I am looking for a crystal among 12 films that contain indium whose surface energy is 0.638 J/m², within 0.060 J/m². Each candidate is calculated in turn with PBEsol in VASP 6.6.1.

The mean nearest-neighbour distance of each candidate is known from earlier calculations and is listed below.

```
candidate       crystal structure    film  mean nearest-neighbour distance (Å)
AlInO3(11-20)                 R3c   7.7 Å                                1.906
GaInAs2(11-20)               P3m1   8.3 Å                                2.483
InAgBi(010)                  Imm2   8.4 Å                                2.939
InAs(001)               rock salt  14.1 Å                                2.792
GaIn3Te4(100)               I-42m   4.1 Å                                2.871
Sc2InNi2(100)              P4/mbm   7.1 Å                                2.547
Al6In(100)                   C2/m  14.2 Å                                2.787
InRh(110)               CsCl type  13.5 Å                                2.716
In2CS(11-20)                  R3m   7.6 Å                                2.234
AlGaInN3(001)                P2_1   4.9 Å                                1.869
InSb(100)                   I-4m2   5.8 Å                                3.046
InBSbP(11-20)                P3m1   7.8 Å                                2.147
```

The choice is guided by earlier results for films that contain indium. In these, crystals with a larger mean nearest-neighbour distance mostly have a lower surface energy.

I start with AlInO3(11-20), which gives 1.390 J/m². That is too high, so the next candidate should have a larger mean nearest-neighbour distance: GaInAs2(11-20), with 2.483 Å. It gives 0.478 J/m². The value falls short, so I move to In2CS(11-20), where the mean nearest-neighbour distance is smaller (2.234 Å). It gives 0.861 J/m². Summary after three runs: the search found no crystal. With 0.638 J/m² as the target, the search rule and the results in hand place the wanted mean nearest-neighbour distance between 2.234 Å and 2.483 Å, and no remaining candidate has a value there. The closest result was 0.478 J/m², for GaInAs2(11-20).